The search seeks, among 10 crystals that contain aluminium, one with a net spin moment per atom of 0.16 μB to within 0.01 μB, calculating each candidate in turn with PBEsol in FLEUR MaX-R8.1. Structures had previously been relaxed with PBE.

From earlier calculations, the candidates have the following densities of states near the Fermi level.

| candidate | structure | DOS within 0.2 eV of the Fermi level (states/eV per atom) |
|---|---|---|
| Al4CoNi2Pt | I4/mmm | 0.5 |
| MnAl2Cu | P4/mmm | 0.4 |
| TiAl2PbO6 | P-3m1 | 0.3 |
| TiAl2Co | Heusler | 1.0 |
| Al2CoCu | P4/mmm | 0.4 |
| Al2CoRh | P4/mmm | 0.4 |
| Al3CoAg2 | P3m1 | 0.5 |
| Ce3Al | P6_3/mmc | 3.4 |
| Al2Co | CdI2 type | 0.6 |
| AlCu2Mo | F-43m | 0.9 |

For crystals that contain aluminium, earlier results indicate that the net spin moment per atom mostly rises with the density of states near the Fermi level: a higher density of states near the Fermi level usually means a larger net spin moment per atom. This informs the selection. The first calculation, of TiAl2Co, yields 0.34 μB. Too high, so the search turns to a lower density of states near the Fermi level, choosing TiAl2PbO6 (0.3 states/eV per atom), which gives 0.02 μB. A straight line through the last two results puts the target at a density of states near the Fermi level of about 0.6 states/eV per atom. Of those left, Al2Co comes nearest (0.6 states/eV per atom) and gives 0.16 μB. This crystal is therefore the one sought, and the search ends.